### Biaxial strain in the (0001) plane as a means of setting the in-plane stress of Rb3As (P6_3/mmc)

This study identifies, by calculation, the biaxial strain in the (0001) plane required for the in-plane stress of Rb3As (P6_3/mmc) to equal 0.538 GPa within 0.060 GPa. All runs use MACE-MPA-0 as implemented in MACE. No settings other than -2, -1, +1 and +2 % were included in the calculations.

Starting at -2 %, we obtain -0.634 GPa. The present value is too low. Because more stretching needs more tensile stress, the appropriate next setting is -1 %, and this yields -0.297 GPa.

Although the last step approached the target, it fell short, so a run further on, at +1 %, is made. This yields 0.264 GPa. From a linear estimate through the last two points, the target should lie at roughly +2.0 %. At +2 %, the closest available setting, we obtain 0.509 GPa. This value meets the target within the tolerance, and no further calculations are required.